**Search over thickness of a film with (100) faces for a chosen band gap in LiSiNO (Pca2_1)**

Search over the thickness of a film with (100) faces for LiSiNO (Pca2_1), target band gap 3.609 eV, tolerance 0.005 eV. Method WC, program SIESTA 5.4.2. The structures used here were first relaxed with PBEsol. The calculations can be done at 5.2, 7.8, 10.4 and 13 Å and at no other settings.

Initial setting 13 Å. Result: 3.647 eV. The starting setting was the end of the available range, and its value was too high. The search can move in one direction only. Next: 10.4 Å, giving 3.611 eV. The target was 3.609 eV, and this result is within tolerance. Done.